## Screening of crystals of space group P3m1 for a chosen value of the Fermi velocity

The aim is to find, among 12 crystals of space group P3m1, one with a Fermi velocity of 7.17 ×10⁵ m/s to within 0.10 ×10⁵ m/s. I compute the Fermi velocity for one candidate at a time using PBEsol in GPAW.

For guidance, the table below gives the known mean atomic mass of each candidate.

| candidate | mean atomic mass (u) |
|---|---|
| TaSn2B | 107.3 |
| TaMoCO | 76.2 |
| PdPtBiSb | 158.1 |
| CdSnP2 | 73.3 |
| ZrHfCN | 73.9 |
| CoCu | 61.2 |
| MnCrAsP | 53.2 |
| NbVC | 52.0 |
| Co2RhRu | 80.5 |
| MgSiBi2 | 117.6 |
| AlCuO2 | 30.6 |
| Mn2NCl | 39.8 |

Since earlier results for crystals of space group P3m1 mostly pair a higher mean atomic mass with a higher Fermi velocity, I use the mean atomic mass to pick which candidate to try.

A first calculation for NbVC yields 2.38 ×10⁵ m/s.

With the result below the target, I move to PdPtBiSb, whose mean atomic mass of 158.1 u is higher. The calculation gives 7.24 ×10⁵ m/s.

The value agrees with 7.17 ×10⁵ m/s within the tolerance, so this crystal is the answer to the search.